A basal-plane phonon-limited resistivity at 300 K of 79 μΩ cm, within 1 μΩ cm, is wanted from one of 15 crystals of two elements. Calculations with PBEsol in the unnamed plane-wave code test the candidates one after another.

Earlier calculations give the Drude plasma energy of each candidate:

| candidate | Drude plasma energy (eV) |
|---|---|
| IrRu (WC type) | 8.12 |
| PtRh3 (I4/mmm) | 8.96 |
| ZrTi (P-3m1) | 3.26 |
| AgAu3 (I4/mmm) | 8.24 |
| Al3Ni2 (P-3m1) | 5.38 |
| Nb2Ru (I4/mmm) | 5.81 |
| W2Mo3 (I4/mmm) | 8.04 |
| MoC (WC type) | 4.29 |
| CoW (P4/mmm) | 6.47 |
| Ta2Nb (CdI2 type) | 7.17 |
| AlCu5 (P-62m) | 7.91 |
| VS (WC type) | 4.73 |
| NiSe (NiAs type) | 5.34 |
| PtSn (NiAs type) | 7.28 |
| CuAg3 (I4/mmm) | 8.93 |

Earlier results on crystals of two elements show Drude plasma energy and basal-plane phonon-limited resistivity at 300 K moving in opposite directions in most cases. So a higher Drude plasma energy points to a lower basal-plane phonon-limited resistivity at 300 K.

We start with Nb2Ru, which gives 34 μΩ cm.

That is too low. So we take a crystal with a lower Drude plasma energy: ZrTi, at 3.26 eV. It gives 79 μΩ cm.

This crystal fits. No further candidate is needed.